Question: which of these 15 crystals that contain cadmium reaches an elastic constant C13 of 49.6 GPa, within 4.0 GPa? We answer it with SevenNet-l3i5+D3(BJ) in SevenNet, one candidate per run. The table below shows the volume per atom for each candidate. These values come from earlier calculations.

```
candidate,volume per atom (Å³)
Zn4CdTe5 (R3m),29.5
LiCd5O3F5 (R3m),15.3
Cd3Hg4Se3S4 (R3m),27.2
MgCd3Te2Se2 (P3m1),31.2
AlInCdO4 (R3m),12.5
CdHgTeSe (R3m),32.0
K2CdBr2F2 (P4/mmm),27.2
MgCdGe2O6 (R3),10.7
CdAg2GeSe4 (I-42m),26.2
BeCd3Te2Se2 (P3m1),28.4
Cs3CdCl5 (I4/mcm),35.7
MgCd4O5 (R3m),15.8
Zn2Cd5HgSe8 (P3m1),27.4
Mg4Cd3Se3S4 (R3m),25.0
CdSnO3 (R32),13.3
```

We use a trend from earlier results. In crystals that contain cadmium, a larger volume per atom usually comes with a lower elastic constant C13. First we calculate AlInCdO4. Its elastic constant C13 is 122.3 GPa. The result is too high. Next comes a crystal with a larger volume per atom. We take Zn4CdTe5 (29.5 Å³) and get 31.1 GPa. We draw a straight line through the last two results. It points to a volume per atom of about 26.1 Å³. The closest remaining crystal is CdAg2GeSe4 (26.2 Å³). Its result is 47.4 GPa. This is the crystal we were looking for.